## The strain normal to the plane of In2CuGeO6 (P-6m2) as a function of biaxial strain in the (11-20) plane

Problem: determine the biaxial strain in the (11-20) plane that gives In2CuGeO6 (P-6m2) a strain normal to the plane of −2.13 % ± 0.50 %. Method: LDA, as run in VASP. For this question, the available settings are -3, -1.5, +1.5 and +3 % only.

Starting at +3 %, the calculation gives −3.74 %.

Result so far: too low. Physical basis for the next step: a crystal that is stretched in a plane usually gets thinner across it. Next setting: −1.5 %, giving 3.86 %.

The last two results, joined by a straight line, meet the target at about +2.0 %. At +1.5 %, the available setting closest to this, the result is −1.99 %.

The target is reached within the tolerance after three runs, and the search ends here.